We ask at which pressure the minimum direct gap of V2Zn2O7 (C2/m) reaches 2.327 eV, within 0.020 eV, and answer with PBE calculations in VASP. Here the calculation accepts only a few settings, namely 0, 1.5, 3 and 6 GPa.

We start with 0 GPa and obtain 2.474 eV. Our first choice is the setting at one end of the range, and the result is too high. Only one side is left to search. We continue with 3 GPa, which gives 2.206 eV. A linear estimate from the last two runs points to about 1.6 GPa. We run at 1.5 GPa, the closest setting we have, and get 2.322 eV. We are now within the tolerance, so no further run is needed. The search takes three runs in total.